### Picking a crystal with a set band gap from crystals of space group C2/m

Calculations with PBEsol, run in Quantum ESPRESSO, are made one candidate at a time to find which of 9 crystals of space group C2/m reaches a band gap of 3.651 eV, within 0.100 eV. Below, the formation energy of each candidate is given as found in earlier calculations.

| candidate | formation energy (eV/atom) |
|---|---|
| Ca2Mn3O8 | -2.291 |
| CrMo5N6 | -0.630 |
| YAl2GaN4 | -1.055 |
| Y2ScAlGa4N8 | -0.869 |
| Ge2OF5 | -2.212 |
| Al4Pt3 | -0.728 |
| NbO2 | -2.604 |
| CrFe4 | 0.028 |
| BaSi2O5 | -2.785 |

Earlier results indicate that, for crystals of space group C2/m, the band gap is mostly smaller where the formation energy is higher. The choice of candidates follows this pattern. For Ca2Mn3O8, the first candidate, the calculated band gap is 0.852 eV. The result lies below the target. The next candidate therefore has a lower formation energy: BaSi2O5, at -2.785 eV/atom, which gives 3.600 eV. With this result, the search has found its crystal after two runs.